Which of these 8 films that contain lead reaches an electron affinity of 3.067 eV within 0.020 eV? Running them in turn with PBE in GPAW. Note on geometry. Relaxed earlier with r2SCAN, a different method. Band gap of the candidates, from earlier calculations:

| candidate | crystal structure | film | band gap (eV) |
|---|---|---|---|
| SnPbO3(110) | Cmcm | 12.4 Å | 1.7 |
| PbSbAsO6(11-20) | P312 | 5.2 Å | 2.9 |
| PbSe(110) | rock salt | 13.2 Å | 0.9 |
| SnPb2Te2Se(100) | Imm2 | 8.9 Å | 0.5 |
| Pb2SeS(11-20) | R-3m | 4.3 Å | 1.6 |
| PbS(11-20) | P6_3mc | 4.1 Å | 1.8 |
| MgPbS2(010) | Pmmn | 14.2 Å | 1.4 |
| SnPbTeSe(100) | P4/nmm | 4.4 Å | 1.1 |

For films that contain lead, a larger band gap mostly goes with a smaller electron affinity. That is from earlier results. We use it to pick the next candidate. PbSe(110) first. Result: 3.477 eV. The value is too high. With a larger band gap of 1.8 eV, PbS(11-20) is next and gives 3.071 eV. This is the one. We stop here.